For Si5Ge3Sn3C5 (R3m), the biaxial strain in the (0001) plane is sought at which the volume per atom equals 17.5 Å³ to within 0.1 Å³. The calculations use PBE in VASP. The available settings are limited to 0, +1.5, +3 and +4.5 %, and no runs can be made at other values.

The search begins at +1.5 %, with a result of 17.1 Å³. The value obtained is too low. Physically, stretching a crystal usually gives it more volume. The search accordingly proceeds to +4.5 %, with a result of 18.0 Å³.

By a linear estimate from the last two runs, the target lies near +2.8 %. The closest available setting, +3 %, gives 17.5 Å³. This value meets the tolerance, and no further runs are needed.